At which pressure does the density of Nb5CN4 (R-3m) reach 8.18 g/cm³, within 0.01 g/cm³? r2SCAN calculations in VASP are used to find out. Runs are available only at 0, 1.5, 3 and 6 GPa.

The first run, at 0 GPa, gives 8.14 g/cm³. The current value is too low, and pressure raises the density. This points to 3 GPa as the next setting. It gives 8.21 g/cm³. A straight line through the last two runs reaches the target at about 1.7 GPa. The nearest available setting, 1.5 GPa, gives 8.17 g/cm³. This meets the target of 8.18 g/cm³ within the allowed deviation. No further runs are needed.